### Screening crystals that contain bismuth for minimum direct gap

Calculations with optB88-vdW in SIESTA 5.4.2 determine the minimum direct gap of 11 crystals that contain bismuth, one at a time, until one comes to 0.61 eV, within 0.10 eV. All calculations use crystal structures relaxed previously with PBE+D3(BJ).

Known values of the mean atomic mass for all candidates are given below.

| candidate | structure | mean atomic mass (u) |
|---|---|---|
| BiI | C2/m | 167.94 |
| Bi4Te3S3 | R3m | 131.49 |
| BiSbTe2S | R3m | 123.60 |
| BiSbTeSe2 | R3m | 123.26 |
| AlBiO3 | R-3 | 56.79 |
| InBiTeSe2 | R3m | 121.87 |
| Bi2TeSeS | R3m | 131.32 |
| TiBiO3 | R-3 | 60.97 |
| BiSbTe2Se | Cm | 132.98 |
| Bi3SbTe5Se | Cm | 146.57 |
| Zn3Bi2S2Cl8 | C2/m | 64.12 |

Among crystals that contain bismuth, a higher mean atomic mass has mostly gone with a smaller minimum direct gap in earlier results. The search uses this to pick the next candidate.

1. The search starts with InBiTeSe2, which gives 1.13 eV.
2. With the value too high, the next candidate is Bi3SbTe5Se, with a higher mean atomic mass (146.57 u). It yields 0.22 eV.
3. A linear estimate from the last two results gives a mean atomic mass of about 135.98 u. Of the remaining candidates, BiSbTe2Se (132.98 u) is closest. It yields 0.24 eV.
4. Since the value is below the target, BiSbTe2S is chosen for its lower mean atomic mass of 123.60 u. Its result is 0.55 eV.

The crystal matches the target of 0.61 eV. The search ends after four runs.